We are given 11 crystals of space group P-4m2. We look for one whose minimum direct gap equals 2.27 eV to within 0.08 eV. Each candidate is calculated separately with PBE in VASP 6.6.1.

Earlier calculations provide one number per candidate, the mean nearest-neighbour distance. The table shows them.

<table>
<tr><th>candidate</th><th>mean nearest-neighbour distance (Å)</th></tr>
<tr><td>GeSnO4</td><td>1.938</td></tr>
<tr><td>ZrSiO4</td><td>1.884</td></tr>
<tr><td>YTaN2F2</td><td>2.102</td></tr>
<tr><td>Si7Sn</td><td>2.408</td></tr>
<tr><td>YInN2</td><td>2.229</td></tr>
<tr><td>TaInN2F2</td><td>2.098</td></tr>
<tr><td>Hf3TiO8</td><td>2.024</td></tr>
<tr><td>Zr2HfSiO8</td><td>1.989</td></tr>
<tr><td>AlGa3P4</td><td>2.382</td></tr>
<tr><td>Si5Ge6Sn</td><td>2.451</td></tr>
<tr><td>MgHgSe2</td><td>2.628</td></tr>
</table>

Earlier results give us a guide for crystals of space group P-4m2. In them, the mean nearest-neighbour distance and the minimum direct gap mostly move in opposite directions. So a larger mean nearest-neighbour distance points to a smaller minimum direct gap.

The first candidate is YTaN2F2. Its minimum direct gap comes out as 2.08 eV. We are below the target. We therefore move to a smaller mean nearest-neighbour distance. The candidate Hf3TiO8 has 2.024 Å and gives 2.30 eV. The result agrees with the target 2.27 eV within the tolerance. The search ends with this crystal after two runs.